## Pressure as a control on the Fermi velocity of Fe3Pt (Cu3Au type)

Using RPBE in GPAW, we look for the pressure that brings the Fermi velocity of Fe3Pt (Cu3Au type) to 2.823 ×10⁵ m/s, within 0.009 ×10⁵ m/s. Here the calculation accepts only a few settings, namely 0, 3, 6, 9 and 12 GPa.

A first calculation at 9 GPa gives 2.960 ×10⁵ m/s. That is too high, and one run does not show which way to go, so we try 12 GPa. It gives 2.992 ×10⁵ m/s. The value drifts the wrong way, so we switch to the other side with 3 GPa and obtain 2.872 ×10⁵ m/s. We fit a straight line to the last two runs and read off about −0.7 GPa. The run at 0 GPa, nearest to that, gives 2.819 ×10⁵ m/s. With this value inside the tolerance, the search is complete after four runs.

Here are all the runs from this section, in the order we carried them out.

| pressure (GPa) | mean Fermi velocity (×10⁵ m/s) |
|---|---|
| 9 | 2.960 |
| 12 | 2.992 |
| 3 | 2.872 |
| 0 | 2.819 |